Among 15 crystals of space group Pm-3m, I look for one with an electronic permittivity of 2.8, within 0.1, calculating one candidate at a time with PBEsol in VASP.

We already have the band gap for every candidate from earlier calculations. They are:

```
candidate  band gap (eV)
Mg3PH3               2.2
Ca4Se3O              1.9
CsNa3Cl4             3.6
CsRb3I4              3.7
Mg4SO3               3.7
RbAg3Cl4             1.0
Ca4SeO3              2.6
Li8SeO3              2.7
Sr4Te3S              1.7
Cs3LiF4              4.3
Rb4Br3Cl             4.3
Li3AgBr4             1.0
Ba4Se3O              1.3
K3LiBr4              4.0
Ca3PbF8              4.9
```

I let earlier results for crystals of space group Pm-3m guide the choice. In those, the electronic permittivity is mostly lower where the band gap is larger.

The first candidate is Mg3PH3, with an electronic permittivity of 5.9. The value is too high. Next is Cs3LiF4, with a larger band gap of 4.3 eV, and it gives 2.3. A linear estimate places the target at a band gap near 4.0 eV. Among the remaining crystals, K3LiBr4 with 4.0 eV is closest. It gives 2.8. It falls within the tolerance, so this crystal is the one, found after three runs.